Screening chlorine-doped crystals by change in volume per atom

Among 11 chlorine-doped crystals, I look for one with a change in volume per atom of 3.31 %, allowing 0.10 % either way. Each candidate is calculated separately with MACE-MPA-0 in MACE.

The following table lists the distance to the site's neighbours for every candidate, as known from earlier calculations.

| candidate | crystal structure | defect | mean distance to neighbours (Å) |
|---|---|---|---|
| Be3Cd2TeS4 | R3m | Cl-doped, cell of 30 atoms | 2.6046 |
| Ta2NbN3 | Amm2 | Cl-doped, cell of 30 atoms | 2.3776 |
| AlAgTe2 | I-42d | Cl-doped, cell of 32 atoms | 3.1583 |
| LiCoO2 | R-3m | Cl-doped, cell of 28 atoms | 2.2860 |
| LiScS2 | R-3m | Cl-doped, cell of 28 atoms | 2.7811 |
| BeCd5Se3S3 | P3m1 | Cl-doped, cell of 48 atoms | 2.8016 |
| Hf5Te4 | I4/m | Cl-doped, cell of 27 atoms | 2.9485 |
| AlInO3 | R32 | Cl-doped, cell of 40 atoms | 2.3539 |
| Mg4Se3S | Pm-3m | Cl-doped, cell of 32 atoms | 2.8611 |
| NbAlO4 | Pbcn | Cl-doped, cell of 48 atoms | 2.4026 |
| MgCdTe2 | P3m1 | Cl-doped, cell of 36 atoms | 3.0230 |

Earlier results for chlorine-doped crystals show that those with a larger distance to the site's neighbours mostly have a smaller change in volume per atom. I use this to guide my choice.

The first candidate is Cl-doped BeCd5Se3S3. Its change in volume per atom comes out as 0.44 %.

To bring the value up, I go to a crystal with a smaller distance to the site's neighbours: Cl-doped AlInO3 (2.3539 Å). It gives 2.77 %.

Too low, so the next candidate should have a smaller distance to the site's neighbours. I pick Cl-doped LiCoO2, with 2.2860 Å, which gives 5.38 %.

The search ends without a match. The rule that guided it, together with the results so far, places the wanted distance to the site's neighbours between 2.2860 Å and 2.3539 Å, and I have no untried candidate in that interval. Of the crystals I computed, Cl-doped AlInO3 came closest at 2.77 %.